The aim is to find, among 11 crystals that contain selenium, a crystal with a band gap of 0.524 eV, to within 0.030 eV. Each candidate is calculated in turn with PBEsol+D3(BJ) in GPAW 26.7.0. The crystal structures were relaxed beforehand with r2SCAN+D3(BJ).

The table shows the mean atomic mass, which is known for all candidates.

```
candidate,mean atomic mass (u)
BiSbSe3 (Cm),113.53
Ga7InSe7S (P3m1),74.23
Bi3Sb3Se4S2 (P3m1),114.35
Sn3Se4S2 (P3m1),81.79
GaBiTeSe2 (P3m1),112.85
Al8Te2Se3S3 (Cm),50.26
GaInTeSe2 (P3m1),94.02
Ge4Se7S (Pm),72.95
Ga4Te2SeS (Cm),80.64
In8Te2Se3S3 (Cm),94.18
Ga8Te2Se3S3 (Cm),71.63
```

I rely on a trend from earlier results for crystals that contain selenium: those whose mean atomic mass is higher mostly have a band gap that is smaller.

I start with Ga8Te2Se3S3, which gives 0.855 eV.

That is too high, so I turn to a crystal with a higher mean atomic mass: GaInTeSe2, at 94.02 u. It gives 0.000 eV.

The linear estimate from the last two runs is a mean atomic mass near 80.30 u. The closest remaining candidate is Ga4Te2SeS, at 80.64 u. It gives 0.515 eV.

That puts it within the tolerance of the target, so this is the crystal sought, found after three runs.